We seek, among 11 crystals that contain phosphorus, a crystal whose density equals 5.4 g/cm³ to within 0.1 g/cm³. Each candidate is computed in turn with PET-OMAD-S in UPET.

For every candidate, mean atomic mass is known in advance:

```
candidate,structure,mean atomic mass (u)
Ga4Sb3P,Pmm2,84
Al2GaP2N,I-4m2,33
Ga3In2As3P2,Imm2,73
CsSn2PCl6,P4/mmm,61
In4SbP3,I-42m,84
BaMg2P2,P-3m1,50
Ga2AsP,P2_1/m,61
Ga4PN3,Cm,44
B3AsP2,P3m1,28
AlGa3In8P12,P1,64
AlGa2InP4,Amm2,51
```

Among crystals that contain phosphorus, a higher mean atomic mass has mostly gone with a higher density in earlier results. The choice of candidates follows this trend.

1. The calculation for AlGa2InP4 comes first and returns 3.9 g/cm³.
2. Next is Ga4Sb3P, whose mean atomic mass of 84 u is higher. Its result is 5.4 g/cm³.

This identifies the crystal sought, which concludes the search.